Finding a crystal with a set transverse speed of sound among crystals of two elements

Using PET-OMAD-S in UPET 0.3.1, I calculate the transverse speed of sound of one candidate at a time, looking among 13 crystals of two elements for a value of 1.3 km/s within 0.1 km/s. Earlier calculations supply the following mean nearest-neighbour distances for the candidates.

```
candidate,mean nearest-neighbour distance (Å)
Si3Ge5 (P-43m),2.406
HfS2 (Fd-3m),2.531
Al3Pt (P-6m2),2.653
Si3Ge (R3m),2.362
SiSn2 (I4_1/amd),2.788
Sn3P4 (P6_3/m),2.522
BaH2 (fluorite),2.701
NaZn2 (P6/mmm),2.744
GaMo3 (Pm-3n),2.528
Nb5Sn3 (I4/mcm),2.786
Al3Ir (Cu3Au type),2.724
InBi (P4/mmm),3.417
NbMo3 (Cmmm),2.704
```

Within crystals of two elements, earlier results link a larger mean nearest-neighbour distance to a lower transverse speed of sound in most cases. I let this steer the search.

I start with NbMo3, which gives 2.8 km/s.

Above the target, so the next candidate should have a larger mean nearest-neighbour distance. InBi, at 3.417 Å, gives 0.9 km/s.

The result is below the target. Next is SiSn2, whose mean nearest-neighbour distance is smaller at 2.788 Å. It gives 2.0 km/s.

After three runs, I find no untried candidate with a mean nearest-neighbour distance between 2.788 Å and 3.417 Å, which is the range where the results so far and the search rule place the wanted crystal. The closest result was that of InBi, at 0.9 km/s.